# Dependence of the mean nearest-neighbour distance of ThBi2 (P4/nmm) on pressure

This section finds, by PBEsol calculations in the unnamed code, the pressure at which the mean nearest-neighbour distance of ThBi2 (P4/nmm) comes within 0.01 Å of 3.19 Å. Calculations are available only at 0, 1, 2 and 4 GPa.

At 0 GPa, the calculation yields 3.24 Å. The result is too high. The next setting, 1 GPa, was taken on the side indicated by the fact that pressure usually brings the atoms closer together. It gave 3.23 Å.

The straight line through the previous two results meets the target at roughly 5.0 GPa, so the next run is at 4 GPa, the closest setting available. It gives 3.19 Å. The deviation from the target 3.19 Å is within the tolerance, so the search stops here.